## Searching among crystals of space group Cm for a given band gap

In this exercise we look among 11 crystals of space group Cm for one with a band gap of 2.545 eV, within 0.100 eV. The band gap is calculated for one candidate at a time with HSE06@PBE in GPAW. The crystal structures used here had been relaxed beforehand with PBEsol. We can use the mean atomic mass, which is already known for all candidates, and which the table below lists.

| candidate | mean atomic mass (u) |
|---|---|
| HfGeSn2P4 | 76.55 |
| Al6Sb3AsP2 | 55.34 |
| CaGaTlN2 | 68.44 |
| MgZnPb3Te5 | 134.93 |
| AlIn2BN4 | 40.43 |
| Al2Ga2SbAsP2 | 56.51 |
| LuGaO3 | 58.54 |
| In2SiSnO7 | 44.40 |
| Y2SiGeO7 | 35.50 |
| Al6PN5 | 21.91 |
| ZnCd4Te5 | 115.30 |

The choice of candidates is guided by earlier results for crystals of space group Cm, in which a higher mean atomic mass mostly comes with a smaller band gap. The first candidate is MgZnPb3Te5, and the calculation gives 0.758 eV. Since we are below the target, the next candidate should have a lower mean atomic mass. We choose ZnCd4Te5, whose mean atomic mass is 115.30 u, and get 1.581 eV. Because the value is below the target, we look for a lower mean atomic mass and take CaGaTlN2 (68.44 u). Its result is 1.057 eV. Contrary to the rule of thumb, CaGaTlN2 takes us further from the target. Clearly the mean atomic mass does not decide everything, and the search goes on. Since we are below the target, the next candidate should have a lower mean atomic mass. We choose AlIn2BN4, whose mean atomic mass is 40.43 u, and get 1.747 eV. That falls short of the target, so we move to Al6PN5, which has a lower mean atomic mass of 21.91 u. The calculation gives 2.507 eV. This is the crystal we wanted, found after five runs.